Using PBEsol in VASP 6.6.1, I look for the pressure at which the volume per atom of TaPbSe2 (P-6m2) equals 23.7 Å³, within 0.1 Å³. I can only run the calculations at 0, 1, 2, 3 and 4 GPa, so the answer must be picked from these settings.

My first run, at 3 GPa, gives 22.8 Å³. The value so far is too low. Since pressure lowers the volume per atom, I know which side to search on, and I try 1 GPa next. It gives 23.4 Å³. According to a linear estimate from the last two runs, about 0.0 GPa should hit the target. The nearest available choice is 0 GPa. It yields 23.7 Å³. That is close enough to 23.7 Å³, and the search ends.